For W2Mo2SeS7 (Pm), the density should reach 6.94 g/cm³, within 0.01 g/cm³. The task is to find the biaxial strain in the (001) plane at which this happens. Each run is a PBE+D3(BJ) calculation in GPAW. We were limited to runs at -1.5, -1, -0.5 and 0 %.

The first calculation is at -1 %. The result is 6.89 g/cm³.

So far the result is too low. Since stretching a crystal usually lowers its density, the next setting should be -1.5 %. The run with -1.5 % gives 6.94 g/cm³.

The target is met at -1.5 %. The value there is 6.94 g/cm³. The whole search used two runs.